# Selection among crystals that contain cobalt by mean nearest-neighbour distance

This search looks for a crystal with a mean nearest-neighbour distance of 2.3959 Å, within 0.0100 Å, among 10 crystals that contain cobalt. Each candidate is calculated separately with PBE as implemented in GPAW.

For each candidate, the mean atomic mass is known in advance. The values are as follows.

| candidate | structure | mean atomic mass (u) |
|---|---|---|
| Co2NiCu | Pmm2 | 60.0 |
| TaCoPtRu | P4mm | 134.0 |
| Ti4CoNi3Si4 | Pm | 44.9 |
| Li2FeCoP2 | P-4m2 | 31.8 |
| Fe5Co3Pt2 | P4/mmm | 84.6 |
| CoIrRu | Imm2 | 117.4 |
| FeCoPd2 | Pmm2 | 81.9 |
| MnFe2Co3 | Cmmm | 57.2 |
| CoNi3Si2Ge2 | Pm | 54.6 |
| CoPd3Si3Ge | Pm | 66.9 |

The selection relies on a trend seen in earlier results for crystals that contain cobalt: a higher mean atomic mass mostly accompanies a larger mean nearest-neighbour distance.

For the first candidate, Li2FeCoP2, the mean nearest-neighbour distance comes out as 2.3473 Å. With the value too low, the next choice is Ti4CoNi3Si4, whose mean atomic mass of 44.9 u is higher. The calculation gives 2.3961 Å. This lies within the tolerance, which identifies this crystal as the one sought.